Finding a suitable minimum direct gap among crystals that contain gallium

The question addressed here is which of 11 crystals that contain gallium reaches a minimum direct gap of 1.2 eV, allowing a deviation of 0.1 eV. Candidates were calculated singly with WC in Quantum ESPRESSO 7.5. Before these calculations, all structures were relaxed with PBEsol.

The table below lists the mean atomic mass of each candidate, which is already known.

| candidate | mean atomic mass (u) |
|---|---|
| GaIn2P3 (P3m1) | 65.4 |
| GaInAsP (Cm) | 72.6 |
| Ga3InO6 (R3) | 42.0 |
| AlGa3In2N6 (P31m) | 45.8 |
| KGaSnO4 (P6_3) | 41.6 |
| GaInBi2O6 (P-6m2) | 69.8 |
| Al2GaInP4 (R3m) | 45.3 |
| KGaSiO4 (P6_3) | 28.7 |
| GaAl3N4 (P3m1) | 25.8 |
| ScGaN2 (R-3m) | 35.7 |
| Ga5As4P (R3m) | 67.9 |

For crystals that contain gallium, earlier results indicate that the minimum direct gap is mostly smaller where the mean atomic mass is higher. The choice of candidates follows this tendency.

1. The first candidate is GaAl3N4, whose minimum direct gap comes out as 3.2 eV.
2. To lower the result, a candidate with a higher mean atomic mass is needed. AlGa3In2N6, at 45.8 u, gives 1.2 eV.

Since the value is within the tolerance, this crystal is identified as the one sought, and no further candidates need to be examined.